The biaxial strain in the (001) plane at which the density of Si3Bi (Im-3m) reaches 5.96 g/cm³ within 0.02 g/cm³ is sought. It is determined by SevenNet-0 calculations with SevenNet 0.13.0. Calculations can be carried out only at -1, 0, +1 and +2 %.

A first run is made at 0 %, giving 5.86 g/cm³. It is known that stretching a crystal usually lowers its density. With the current value too low, -1 % was therefore chosen next, and 5.97 g/cm³ was obtained. With 5.97 g/cm³ at -1 %, the 5.96 g/cm³ target is reached after two runs. Interpolating between the runs, a value of exactly 5.96 g/cm³ is expected at about -0.91 %.